In this search, the setting that changes is the biaxial strain in the (001) plane, and the goal is a volume per atom of 11.412 Å³ for Fe7Co6Ni (P2/m), within 0.008 Å³. All runs use PET-OMat-S in UPET 0.3.1. It helps to keep in mind that the calculations cover just -1, -0.5, 0, +0.5 and +1 %, and nothing beyond these settings.

At 0 %, the starting point, the result is 11.479 Å³. It is known that stretching a crystal usually gives it more volume. Because the result obtained so far is too high, the next run uses −0.5 %, and it yields 11.443 Å³. A linear estimate from the last two runs puts the target near −0.93 %. The nearest setting we can use is −1 %, and it yields 11.408 Å³. This is close enough to the target of 11.412 Å³, so the search stops after three runs.